The search covers 11 crystals of space group P2/m. Mean nearest-neighbour distance is calculated successively with PBE in CP2K until a value within 0.0300 Å of 2.6859 Å is found. Mean atomic mass of the candidates, known in advance:

| candidate | mean atomic mass (u) |
|---|---|
| TaNb3S8 | 60 |
| MgSnPb4S6 | 97 |
| ZrTiSi2 | 49 |
| ZrNb2N3 | 53 |
| Nb2O5 | 38 |
| TiTa2VC4 | 64 |
| HfSn3O8 | 55 |
| TiNbRu2O8 | 39 |
| Nb3WO8 | 49 |
| Nb2PNO | 49 |
| ZrTi2MoC4 | 41 |

For crystals of space group P2/m, earlier results indicate that the mean nearest-neighbour distance is mostly larger where the mean atomic mass is higher. Candidates are selected accordingly.

The search starts with TiNbRu2O8, which gives 1.9896 Å.

Below target. A candidate with a higher mean atomic mass is taken: MgSnPb4S6, mean atomic mass = 97 u, giving 2.8595 Å.

Since the value is above the target, TiTa2VC4 is chosen for its lower mean atomic mass (64 u). Result: 2.1692 Å.

No untried candidate has a mean atomic mass in the interval from 64 u to 97 u, which is where the results so far and the search rule place the wanted crystal. The search therefore ended without finding it. The closest result was 2.8595 Å, obtained for MgSnPb4S6.